The search covers 11 aluminium-doped crystals that contain platinum. Target: a change in volume per atom of 0.444 %, within 0.050 %. Each candidate is calculated in turn, with PBEsol in VASP 6.6.1. Earlier calculations give the distance to the site's neighbours of each candidate:

```
candidate,crystal structure,defect,mean distance to neighbours (Å)
FeNi6Pt,P4/mmm,"Al-doped, cell of 32 atoms",2.510
PtSn2,fluorite,"Al-doped, cell of 24 atoms",2.687
NiPd2PtSi2,P-4m2,"Al-doped, cell of 24 atoms",2.652
Zn2AuPtGe2,R3m,"Al-doped, cell of 24 atoms",2.801
PdPt2IrSi4,Pm,"Al-doped, cell of 32 atoms",2.615
LaZnPt2,P6_3/mmc,"Al-doped, cell of 24 atoms",2.577
MnPt3,Cu3Au type,"Al-doped, cell of 32 atoms",2.736
PdPtSi,I-4m2,"Al-doped, cell of 24 atoms",2.496
Fe6CoPt,P4/mmm,"Al-doped, cell of 32 atoms",2.490
Hf2NiPtGe2,R3m,"Al-doped, cell of 24 atoms",2.571
Pt2Si,I4/mmm,"Al-doped, cell of 24 atoms",2.501
```

The choice is guided by earlier results for aluminium-doped crystals that contain platinum. There, a larger distance to the site's neighbours usually means a smaller change in volume per atom. The search starts with Al-doped Hf2NiPtGe2. The result is 0.370 %. This undershoots. The search turns to Al-doped FeNi6Pt, whose distance to the site's neighbours is smaller at 2.510 Å. The result is -0.828 %. Against expectation, Al-doped FeNi6Pt moved the result away from the target. The distance to the site's neighbours does not explain everything. To raise the result, we chose Al-doped Fe6CoPt, whose distance to the site's neighbours is smaller (2.490 Å). This gives 0.453 %. This is the crystal sought. The search ends after three runs.